## A target minimum direct gap among crystals of space group I-42m

Which of 10 crystals of space group I-42m has a minimum direct gap of 4.88 eV, within 0.09 eV, is settled here by calculating the candidates one after another with r2SCAN in VASP 6.6.1.

Values of the mean nearest-neighbour distance, known from earlier calculations, are collected below for all candidates.

```
candidate	mean nearest-neighbour distance (Å)
NaAlHg2S4	2.39
ZrHf2GeO8	1.94
Ga3AlAs4	2.45
Hf2TiSnO8	1.97
Zn3CdO4	2.00
SrCaTi2O6	2.07
InAgSn2O6	2.11
Ag2HgSiTe4	2.64
MgIn2Se4	2.59
Cu2ZnSnS4	2.32
```

The choice of the next candidate draws on earlier results for crystals of space group I-42m: there, a larger mean nearest-neighbour distance mostly accompanies a smaller minimum direct gap.

1. First, Hf2TiSnO8 is calculated, giving a minimum direct gap of 2.73 eV.
2. Since the value is too low, a crystal with a smaller mean nearest-neighbour distance is chosen next. This is ZrHf2GeO8, with 1.94 Å, and it gives 4.89 eV.

Since the result is close enough to the target of 4.88 eV, this is the crystal sought, found after two runs.